Screening of films with (110) faces that contain palladium for a given maximum atomic spin moment

The goal is a crystal with a maximum atomic spin moment of 3.29 μB, within 0.10 μB. The candidates are 13 films with (110) faces that contain palladium. We compute them one after another with PBE in VASP 6.6.1. Previous calculations provide the density of states near the Fermi level for all candidates. The table below collects them.

| candidate | crystal structure | film | DOS within 0.2 eV of the Fermi level (states/eV per atom) |
|---|---|---|---|
| MnCoPd2(110) | Pmmm | 8.9 Å | 1.00 |
| MnZnPd2(110) | Pmmm | 9.0 Å | 0.39 |
| Ni2Pd7(110) | – | 12 Å, Ni at the surface | 1.56 |
| Ni2PdPt(110) | Pmmm | 8.7 Å | 1.64 |
| NiAu2Pd(110) | P4/mmm | 4.1 Å | 1.31 |
| MnAlNiPd(110) | P4mm | 6.3 Å | 0.47 |
| Co2PdPt(110) | Pmmm | 8.7 Å | 1.28 |
| FePd3(110) | Pmmm | 8.9 Å | 0.84 |
| FeCoPd2(110) | Pmmm | 6.6 Å | 1.01 |
| Ni3Pd2(110) | I4/mmm | 3.8 Å | 1.70 |
| Fe3Pd2Pt(110) | P4/mmm | 7.7 Å | 0.99 |
| FePd(110) | P4/mmm | 9.6 Å | 0.89 |
| MnCoNiPd(110) | Pmm2 | 4.3 Å | 1.08 |

The choice of candidates follows a trend in earlier results for films with (110) faces that contain palladium. There, a higher density of states near the Fermi level mostly comes with a smaller maximum atomic spin moment.

We start with Ni3Pd2(110), which gives 0.83 μB. The value lies below the target, so we move to a lower density of states near the Fermi level. Fe3Pd2Pt(110) has 0.99 states/eV per atom and gives 3.14 μB. Fitting a straight line to the last two results gives a density of states near the Fermi level of about 0.94 states/eV per atom. Of the candidates left, FePd(110) lies closest with 0.89 states/eV per atom. The calculation returns 3.14 μB. This falls short of the target. The next candidate has a lower density of states near the Fermi level. We choose FePd3(110), with 0.84 states/eV per atom, which yields 3.26 μB. This crystal is therefore the one sought, and the search ends.